Strain along [001] under uniaxial stress as a control on the volume per atom of Ni5Pd3Si8 (Cm)

Using PET-OMat-S in UPET 0.3.1, the strain along [001] under uniaxial stress is varied until the volume per atom of Ni5Pd3Si8 (Cm) lies within 0.01 Å³ of 13.32 Å³. Runs are possible at -1.5, 0, +1.5 and +3 % only, so the answer has to be one of these settings.

A first run is made at 0 % and gives 13.25 Å³.

With the value too low, the choice of the next setting follows from the fact that stretching a crystal usually gives it more volume. It is +3 %, with a result of 13.32 Å³. This is within the tolerance, and the search ends after two runs.